Among 9 crystals of space group Pmn2_1, one with a minimum direct gap within 0.040 eV of 2.526 eV is sought. Calculations are performed with PBEsol in VASP 6.6.1 for a single candidate at a time. Values of the volume per atom from earlier calculations are listed below for all candidates.

| candidate | volume per atom (Å³) |
|---|---|
| ZnCu2GeS4 | 18.2 |
| Ba2CdHgTe4 | 36.6 |
| YTi2CuO6 | 10.9 |
| YTi2AgO6 | 11.1 |
| Ga3InN4 | 12.3 |
| YTi2AuO6 | 11.7 |
| AlCuTe2 | 27.1 |
| MgCu2SiSe4 | 21.6 |
| ZrSiO4 | 10.3 |

The choice of candidates is guided by earlier results for crystals of space group Pmn2_1, in which a larger volume per atom mostly accompanies a smaller minimum direct gap.

The search begins with AlCuTe2, which gives 0.240 eV. This is too low, so a crystal with a smaller volume per atom is taken next. The choice is ZrSiO4, with a volume per atom of 10.3 Å³, and it gives 2.507 eV. It is thus the crystal that was sought, and the search ends here.